Locating the biaxial strain in the (11-20) plane that yields a desired density for InTlB2O6 (R-3)

This section locates the biaxial strain in the (11-20) plane at which the calculated density of InTlB2O6 (R-3) equals 6.80 g/cm³, within 0.01 g/cm³. All runs use r2SCAN in VASP. Runs can be carried out only at -3, -2, -1 and 0 %, with no intermediate settings.

The first run, at −2 %, gives 6.72 g/cm³. The value obtained so far is too low. It is known that stretching a crystal usually lowers its density, so the search moves to −3 % and obtains 6.80 g/cm³. The result is close enough to the target of 6.80 g/cm³, so no further runs are needed.